The Fermi velocity of TiH2 (I4/mmm) is to be brought to 2.31 ×10⁵ m/s (tolerance 0.02 ×10⁵ m/s) by varying the biaxial strain in the (110) plane. Each run uses PBEsol in VASP. The calculations can be done at -1, -0.5, +0.5 and +1 % and at no other settings.

The first calculation, at +1 %, yields 2.26 ×10⁵ m/s. The starting setting was the end of the available range, and its value was too low. The search can move in one direction only. Next: +0.5 %, giving 2.32 ×10⁵ m/s. That meets the target 2.31 ×10⁵ m/s within tolerance. Search stopped after two runs.